## Finding the biaxial strain in the (0001) plane that gives Ga3InSe3S (P3m1) a target strain normal to the plane

Target: a strain normal to the plane of 1.32 % ± 0.10 % for Ga3InSe3S (P3m1). The setting varied is biaxial strain in the (0001) plane, and each run is an r2SCAN+rVV10 calculation in the unnamed plane-wave code. The available settings are limited to -2, -1, +1 and +2 %.

The first run, at +1 %, gives −0.67 %. It is known that a crystal that is stretched in a plane usually gets thinner across it. As the value at this point was too low, −2 % was chosen next and returned 1.28 %. That lies close enough to 1.32 %, and the search stops after two runs.